The strain along [010] under uniaxial stress at which AlInS3 (Cm) reaches a chosen maximum zone-centre phonon frequency without LO shift

This section determines the strain along [010] under uniaxial stress for which AlInS3 (Cm) attains a maximum zone-centre phonon frequency without LO shift of 411.70 cm⁻¹, to within 0.80 cm⁻¹, using PBE+D3(BJ) calculations in VASP. Only the settings -3, -2, -1 and 0 % are available for the runs.

Starting at 0 %, the calculation returns 425.55 cm⁻¹. With the first run at an extreme setting and its value too high, all remaining choices lay on one side. Of these, -1 % was taken next. Its result was 417.24 cm⁻¹.

Drawing a straight line through the last two runs places the target near -1.7 %. The closest setting that can be used is -2 %, and there the result is 412.07 cm⁻¹. The value now agrees with the target of 411.70 cm⁻¹ within the tolerance, and the search is complete after three runs.

All runs described in this section appear in the following table, listed in the sequence in which they were made.

<table>
<tr><th>strain (%)</th><th>max. phonon at Γ, no LO shift (cm⁻¹)</th></tr>
<tr><td>0</td><td>425.55</td></tr>
<tr><td>-1</td><td>417.24</td></tr>
<tr><td>-2</td><td>412.07</td></tr>
</table>